Density of states near the Fermi level of TaSiAs (P4/nmm) as a function of thickness of a film with (100) faces: locating a target value

Using VASP with r2SCAN+rVV10, a series of runs is made to locate the thickness of a film with (100) faces at which the density of states near the Fermi level of TaSiAs (P4/nmm) matches 0.41 states/eV per atom to within 0.01 states/eV per atom. Structural relaxation was carried out separately, with r2SCAN, before the present calculations were run. It should be borne in mind that the workflow permits runs at 5.2, 7, 8.7 and 10.4 Å alone.

The search begins at 5.2 Å, where the value is 0.77 states/eV per atom. The first run was made at one end of the range of settings, and its value came out too high. Only settings on one side of it therefore remain, so 7 Å was run next, giving 0.58 states/eV per atom. The step helped but fell short, and so 8.7 Å, beyond it, is tried next. It gives 0.44 states/eV per atom. The last step went the right way but not far enough, so the next run is at 10.4 Å, further on. It gives 0.41 states/eV per atom. The target is reached to within tolerance, and the search ends.